### The volume per atom of Tl3SbS4 (I-43m) as a function of share of Tl replaced by In

For Tl3SbS4 (I-43m) I wanted the share of Tl replaced by In at which the volume per atom reaches 29.26 Å³, within 0.07 Å³. I searched for it with PBE calculations in VASP. The available settings are 0, 33.3, 66.7 and 100 %. No runs are possible between or beyond these values.

The search began at 33.3 %, with a result of 30.22 Å³. The result lies above the target, but one run says nothing about the direction, so I added a run at 0 %. That gave 30.66 Å³. Wrong direction. On the other side, at 66.7 %, I got 29.77 Å³. That moved toward the target without reaching it. I continued to 100 % and got 29.29 Å³. Since this lies within the tolerance, no further runs were needed. The search took four runs in total.